The task is to locate the strain along [11-20] under uniaxial stress at which LaCuO2 (R-3m) reaches a band gap of 4.72 eV, with a tolerance of 0.01 eV. Calculations were done with SCAN0 in VASP. Only the following settings can be checked: 0, +1, +2 and +3 %.

Run 1 was made at +2 % and gave 4.74 eV.

That is too high, and one run does not show which way to go. A second run at +3 % gives 4.67 eV. For the neighbouring settings +2 % and +3 %, the results sit on either side of 4.72 eV, but neither lies within tolerance. The search closes here without a match. Nearest is +2 % at 4.74 eV, and linear interpolation suggests about +2.3 %.